For Nb3Sb (Pm-3n), we look for the share of Nb replaced by Ta that gives a density of states near the Fermi level of 0.554 states/eV per atom within 0.007 states/eV per atom. The density of states near the Fermi level is calculated with WC, using ABINIT. The structures used here are not relaxed with the same method. They were relaxed earlier with r2SCAN. For this question, the set of allowed settings is fixed: 0, 33.3, 66.7, 83.3 and 100 %.

Starting at 0 %, the calculation gives 0.601 states/eV per atom. The result of the first run, made at the edge of the range of settings, was above the target. This leaves settings on one side only. Of these, 33.3 % is run next, with the result 0.551 states/eV per atom. This lies within the tolerance around the target, and the search is complete after two runs. An interpolation between the runs places exactly 0.554 states/eV per atom at about 31.3 %.